## Finding a crystal with a given maximum zone-centre phonon frequency without LO shift among crystals that contain potassium

The search covers 10 crystals that contain potassium. The goal is a maximum zone-centre phonon frequency without LO shift within 30.00 cm⁻¹ of 213.79 cm⁻¹, computed with r2SCAN in the unnamed plane-wave code for one candidate after another. The table lists the volume per atom of each candidate, taken from earlier calculations.

| candidate | volume per atom (Å³) |
|---|---|
| KTiS2 (P-3m1) | 20.71 |
| K2ZnCdSb2 (P-6m2) | 33.13 |
| KMgP (P4/nmm) | 24.92 |
| K2ZnCdP2 (P-6m2) | 26.15 |
| K2Na3I5 (I4/mmm) | 38.41 |
| KZnF3 (cubic perovskite) | 13.25 |
| K3As5O9 (P31m) | 19.81 |
| K2TaVO6 (Fm-3m) | 11.75 |
| KLaZr2O6 (P4/mmm) | 14.11 |
| K2GeF6 (P-3m1) | 13.97 |

In earlier results on crystals that contain potassium, the maximum zone-centre phonon frequency without LO shift was mostly lower for those with a larger volume per atom. This trend guides the choice. K2Na3I5 is calculated first and gives 164.26 cm⁻¹. The last result is below the target, so K2ZnCdP2 follows, whose volume per atom of 26.15 Å³ is smaller. It yields 325.74 cm⁻¹. A linear estimate from the last two results places the target near a volume per atom of 34.65 Å³. The closest candidate left is K2ZnCdSb2, at 33.13 Å³, which yields 193.15 cm⁻¹. This crystal is the match, and the search concludes.